Search over biaxial strain in the (001) plane for a target volume per atom of CdHgO2 (P4/mmm)

The aim is a volume per atom of 14.557 Å³ for CdHgO2 (P4/mmm), within 0.010 Å³, and the biaxial strain in the (001) plane needed for it is determined by calculation (MACE-MPA-0, MACE). The runs are limited to 0, +0.8, +1.6 and +2.4 %, and no other settings can be calculated.

A first run was made at 0 %, giving 14.414 Å³. The value obtained so far is too low. Since stretching a crystal usually gives it more volume, the next run is made with +0.8 %, which gives 14.475 Å³. A straight line through the last two runs reaches the target at about +1.88 %. The nearest available setting, +1.6 %, was run next and gave 14.552 Å³. The result lies within the tolerance of the target, and no further runs are made. In total, three runs were required.